Aim: find the number of layers at which InS (P6_3/mmc) has a band gap of 1.82 eV, within 0.05 eV. Calculations with HSE06@PBE in GPAW. The crystal structures were relaxed beforehand with PBE+D3(BJ). Runs can be set up at 1, 2, 3 and 4 layers. Intermediate settings are not possible.

Starting at 1 layer, the result is 2.71 eV. The starting setting was the end of the available range, and its value was too high. The search can move in one direction only. Next: 3 layers, giving 1.92 eV. Right direction, too short a step. Run at 4 layers: 1.79 eV. The run at 4 layers gives 1.79 eV, which meets the target. Runs made: three runs.

For reference, the full sequence of runs is tabulated below.

| layers | band gap (eV) |
|---|---|
| 1 | 2.71 |
| 3 | 1.92 |
| 4 | 1.79 |